At what strain along [11-20] under uniaxial stress does the mean nearest-neighbour distance of MoP (WC type) come to 2.433 Å (within 0.001 Å)? To find out, we ran MACE-MPA-0 calculations in MACE 0.3.16. Only a fixed set of settings is available for runs, namely -3, -2, -1 and 0 %.

The first run, at 0 %, gives 2.438 Å.
So far the result is too high. The physics helps here: stretching a crystal usually moves its atoms apart. Following that, we go to −2 %, which gives 2.428 Å.
The last two runs, joined by a straight line, point to about −1.0 %. So we take −1 %, the closest available setting, which gives 2.433 Å.
That meets the target: at −1 % we get 2.433 Å, close enough to 2.433 Å. It took three runs in total.